The target was a mean nearest-neighbour distance of 2.2396 Å for AgSiB (P6_3/mmc), within 0.0030 Å, reached by varying the pressure. The calculations used optB86b-vdW in VASP. Runs were possible only at 0, 2.5, 5, 7.5 and 10 GPa.

The search started at 0 GPa, which gave 2.2795 Å. The value so far was too high. Since pressure usually brings the atoms closer together, the next run used 5 GPa, which gave 2.2508 Å. From a straight line through the last two points, the target lay at about 7.0 GPa. A run at the nearest available setting, 7.5 GPa, returned 2.2384 Å. Target met at 7.5 GPa, with 2.2384 Å, after three runs.